# Adjusting number of layers to reach a chosen minimum direct gap in SnSe2 (CdI2 type)

For SnSe2 (CdI2 type), the minimum direct gap depends on the number of layers. Runs with LDA in FLEUR find the number of layers that gives 0.991 eV, within 0.010 eV. The structures used here come from a relaxation with PBE+D3(BJ). That step came first. The choice of setting is limited to 1, 2, 3 and 5 layers.

Run 1 is at 2 layers. It gives 0.789 eV. Below the target. One point gives no direction. Second run at 5 layers: 0.697 eV. The step made things worse. At 1 layer, on the other side, the run gives 0.987 eV. The setting 1 layer gives 0.987 eV, which meets the target. The search used three runs.